The question for BAsO4 (I-4) is at which biaxial strain in the (110) plane its minimum optical phonon frequency reaches 195.5 cm⁻¹, within 1.0 cm⁻¹. I am answering it with PBEsol calculations in VASP 6.6.1. Runs are possible only at 0, +1, +2 and +3 %, so the answer has to come from these settings.

My first calculation was at 0 %. The result is 203.3 cm⁻¹. Since the first value, taken at one end of the available settings, was too high, the remaining candidates all lie on a single side. Next comes +2 %, and it gives 189.3 cm⁻¹. Drawing a straight line through the last two results, I estimate the target at roughly +1.1 %. I ran the closest available setting, +1 %, and got 196.1 cm⁻¹. Since this is within the tolerance, no further runs were needed.